# Searching crystals that contain niobium for a target Debye temperature

The search is among 12 crystals that contain niobium. The target is a Debye temperature of 645 K, within 10 K. Calculations are made singly, with PBE in VASP. Earlier calculations give the following values of mean nearest-neighbour distance for the candidates.

| candidate | mean nearest-neighbour distance (Å) |
|---|---|
| NbMo (Cmmm) | 2.78 |
| ScNbSi2O8 (I-4m2) | 1.71 |
| TaNb3P4 (Pmm2) | 2.54 |
| K2NbSbO6 (Fm-3m) | 2.17 |
| LiNbO3 (R3c) | 1.92 |
| Ba2YNbO6 (Fm-3m) | 2.23 |
| TaNb (P4/nmm) | 2.87 |
| NbP (NiAs type) | 2.54 |
| Sc2TaNbO8 (P2) | 1.96 |
| NbFeSb (half-Heusler) | 2.58 |
| BaNbO3 (cubic perovskite) | 2.24 |
| NbP (WC type) | 2.55 |

It has been found for crystals that contain niobium that, where the mean nearest-neighbour distance is larger, the Debye temperature is mostly lower. This guides the search.

First, Ba2YNbO6 is calculated. The result is 482 K.

Too low a value is found. Next comes LiNbO3, whose mean nearest-neighbour distance is smaller, at 1.92 Å. The result is 530 K.

The result is too low. A smaller mean nearest-neighbour distance is therefore sought. ScNbSi2O8 is chosen (1.71 Å), and it gives 740 K.

Among the untried candidates, none has a mean nearest-neighbour distance between 1.71 Å and 1.92 Å. This interval is where the wanted crystal is expected, given the results so far and the search rule. The search is therefore ended without a hit. The closest value was 740 K, for ScNbSi2O8.